The aim is to find, among 13 crystals of space group Pm, a crystal whose formation energy is −1.191 eV/atom to within 0.040 eV/atom. The formation energy was computed with PBE+D3(BJ) in VASP 6.6.1, one candidate at a time. Earlier calculations give the mean nearest-neighbour distance of every candidate. These values are collected in the table below.

| candidate | mean nearest-neighbour distance (Å) |
|---|---|
| TaReMo2Te4S4 | 2.50 |
| WMo3Se5S3 | 2.45 |
| In8Te2Se5S | 2.67 |
| Cd2Hg2Te3S | 2.69 |
| NbWSe2S2 | 2.47 |
| Mo2TeSeS2 | 2.47 |
| ZrHfSe3O3 | 2.09 |
| Bi2Sb2TeSe5 | 2.88 |
| W3MoTe6S2 | 2.59 |
| SnPb3O4 | 2.22 |
| SbAsSeSI2 | 2.67 |
| VMo3Se2S6 | 2.39 |
| ReMoSe2S2 | 2.43 |

The choice is guided by earlier results for crystals of space group Pm: those with a larger mean nearest-neighbour distance mostly also have a higher formation energy.

The first candidate is Mo2TeSeS2, whose formation energy comes out as −0.715 eV/atom.

This is too high, so the next candidate should have a smaller mean nearest-neighbour distance. We chose SnPb3O4, with a mean nearest-neighbour distance of 2.22 Å, which gives −1.202 eV/atom.

This crystal satisfies the target of −1.191 eV/atom, which ends the search.